**Finding the biaxial strain in the (001) plane that gives Ge3SnSe2S2 (Pm) the wanted band gap**

For Ge3SnSe2S2 (Pm), we search for the biaxial strain in the (001) plane that gives a band gap of 0.985 eV within 0.020 eV, calculating each setting with HSE06@PBE in GPAW 26.7.0. Keep in mind that the geometries come from a rev-vdW-DF2 relaxation carried out beforehand. Keep in mind that calculations are available only at -1.6, -0.8, 0, +0.8 and +1.6 %, so the answer has to be one of these settings.

A first run at 0 % gives 1.198 eV. Since the result lies above the target and a single run shows no trend, we add a run at +0.8 %. It gives 1.292 eV. A linear estimate from the last two points puts the target near −1.81 %. We take the closest setting, −1.6 %, and obtain 0.989 eV. This meets the target of 0.985 eV within the tolerance, so no further runs are needed.